One of 14 crystals that contain lead is to be identified whose formation energy comes to -1.92 eV/atom, within 0.10 eV/atom. The candidates are calculated in turn with PBE in Quantum ESPRESSO. Earlier calculations provide the volume per atom for all candidates. These values are collected below.

```
candidate	volume per atom (Å³)
La2ZrPbO6 (R-3)	16.81
PbSO3 (P2_1/m)	15.46
Na2CdPb (F-43m)	26.56
GePb3C2 (P3m1)	23.56
NbPb2BiO6 (Pmm2)	17.72
GePbSeS (P4/mmm)	25.47
Ba4Ti5PbO15 (P4/mmm)	12.89
Si2Ge3Pb (C222)	25.18
Li2MgPb (P6_3/mmc)	22.89
Pt3Pb2TeS (R3m)	23.61
HfSnPb2O6 (R3m)	14.48
Pb2ClOF (Cmme)	22.04
Pb3Se2S (P-3m1)	28.98
BaV2PbSe6 (P-6m2)	24.58
```

In earlier results for crystals that contain lead, the volume per atom and the formation energy mostly rise together, a larger volume per atom corresponding to a higher formation energy. This trend directs the search.

1. For Li2MgPb, the first candidate, the calculation gives -0.23 eV/atom.
2. Too high a result calls for a smaller volume per atom. The candidate PbSO3, at 15.46 Å³, gives -1.28 eV/atom.
3. The value lies above the target. Choosing a smaller volume per atom, the next candidate is Ba4Ti5PbO15 at 12.89 Å³, giving -2.93 eV/atom.
4. A straight line through the last two results places the target at a volume per atom of about 14.46 Å³. Of the remaining candidates, HfSnPb2O6 comes nearest (14.48 Å³), and it gives -1.93 eV/atom.

With this result the search among the crystals is complete, after four runs.